Calculations with EAM in LAMMPS 22 Jul 2025 are used to determine the biaxial strain in the (0001) plane at which the density of Co11Pd3 (P3m1) equals 9.623 g/cm³, within a tolerance of 0.030 g/cm³. Calculations can be carried out only at the following settings: -2.4, -1.2, 0, +1.2 and +2.4 %.

The run at 0 % serves as a starting point and gives 9.506 g/cm³.

Because the current value is too low and stretching a crystal usually lowers its density, the setting is moved accordingly. The run at -1.2 % gives 9.641 g/cm³.

With this value the target of 9.623 g/cm³ is met within the tolerance, and the search is finished.